Matching a set band gap within crystals that contain selenium

Target: a band gap of 2.5 eV, give or take 0.1 eV. Candidates: 11 crystals that contain selenium. Method: HSE03 in VASP 6.6.1, one crystal per run. All structures were first relaxed with PBEsol. The calculations here then started from them. The mean atomic mass of every candidate is already known:

| candidate | structure | mean atomic mass (u) |
|---|---|---|
| Zn4Te3Se | P-4m2 | 90 |
| ScAuSe2 | P3m1 | 100 |
| AlInSe2 | Pmn2_1 | 75 |
| PtSe | P4_2/m | 137 |
| AlInTl2Se4 | I-42m | 108 |
| PtSe | zinc blende | 137 |
| MgCd3Te2SeS | Pmm2 | 91 |
| AlAgSeS | I2_12_12_1 | 61 |
| CaZnSe2 | P3m1 | 66 |
| ZnCu2SiSe4 | I-42m | 67 |
| Cd4Te2SeS | Cm | 102 |

For crystals that contain selenium, earlier results point one way: a higher mean atomic mass mostly comes with a smaller band gap. The choice of candidate follows this.

Starting with MgCd3Te2SeS, we get a band gap of 1.5 eV. Too low. So next a crystal with a lower mean atomic mass: AlAgSeS, whose mean atomic mass is 61 u. It gives 2.5 eV. That settles it. This crystal is the one looked for.